Which of the crystals that contain mercury meets a target volume per atom?

Using VASP 6.6.1 at the TM level, we calculate the volume per atom of 13 crystals that contain mercury one at a time until a value of 25.90 Å³, within 0.40 Å³, is found.

The candidates and their known values of the mean atomic mass are given in the following table.

| candidate | structure | mean atomic mass (u) |
|---|---|---|
| AlCdCuHgSe4 | I-4 | 89.9 |
| Ag2HgSnSe2S2 | Fmm2 | 94.6 |
| ZnHg3Te4 | P-43m | 147.2 |
| Hg4TeSe3 | Cmmm | 145.9 |
| Ag2HgSnSe2S2 | Cm | 94.6 |
| HgTe | wurtzite | 164.1 |
| MgHgSe2 | P-4m2 | 95.7 |
| HgCdSe2 | P-4m2 | 117.7 |
| Zn3HgTe4 | P-43m | 113.4 |
| HgPbSe2 | P-4m2 | 141.4 |
| HgTe | zinc blende | 164.1 |
| Cd5HgTe4Se2 | P3m1 | 119.2 |
| Hg3PbTe4 | Pm-3m | 164.9 |

Earlier results for crystals that contain mercury indicate that those with a higher mean atomic mass mostly also have a larger volume per atom, and this trend guides the choice of candidates. We begin with HgCdSe2, for which the volume per atom is 28.91 Å³. Since the result lies above the target, the next candidate should have a lower mean atomic mass. The choice is Ag2HgSnSe2S2 (Cm) (94.6 u), giving 25.91 Å³. Agreement with 25.90 Å³ is achieved within the tolerance, identifying this crystal as the one sought.